Searching among crystals of space group Cmcm for a prescribed mean nearest-neighbour distance

We search 11 crystals of space group Cmcm for one with a mean nearest-neighbour distance of 3.21 Å to within 0.06 Å, computing each candidate in turn with PET-OMAD-S in UPET 0.3.1.

Each candidate's mean atomic mass, known in advance, is given in the table.

```json
[
  {"candidate": "BaGe", "mean atomic mass (u)": 105},
  {"candidate": "ScSi", "mean atomic mass (u)": 37},
  {"candidate": "ZrNi", "mean atomic mass (u)": 75},
  {"candidate": "Ti2Pd3", "mean atomic mass (u)": 83},
  {"candidate": "Na2CrO4", "mean atomic mass (u)": 23},
  {"candidate": "BaSn", "mean atomic mass (u)": 128},
  {"candidate": "BaSi", "mean atomic mass (u)": 83},
  {"candidate": "VAlO4", "mean atomic mass (u)": 24},
  {"candidate": "ReB", "mean atomic mass (u)": 99},
  {"candidate": "BaPb", "mean atomic mass (u)": 172},
  {"candidate": "NaMg2", "mean atomic mass (u)": 24}
]
```

Among crystals of space group Cmcm, previous calculations indicate that those with a higher mean atomic mass tend to have a larger mean nearest-neighbour distance. The search uses this trend.

We start with VAlO4, which gives 1.74 Å.

The result falls short of the target. We turn to BaSn, whose mean atomic mass is higher at 128 u, and obtain 3.27 Å.

With the target of 3.21 Å met, this crystal is the one sought, found after two runs.